### Adjusting the biaxial strain in the (110) plane to bring GaAl3N4 (P-4m2) to a target density

Aim: find the biaxial strain in the (110) plane at which GaAl3N4 (P-4m2) has a density of 3.97 g/cm³ (tolerance 0.01 g/cm³). Method: CHGNet 0.3.0, run in the chgnet package. Possible settings for the runs: -3.6, -2.4, -1.2 and 0 % only.

Run 1, at 0 %, gives 3.94 g/cm³. As the value is too low and stretching a crystal usually lowers its density, the search moves to -1.2 %. This gives 3.97 g/cm³. This is close enough to 3.97 g/cm³, so the search ends here, after two runs.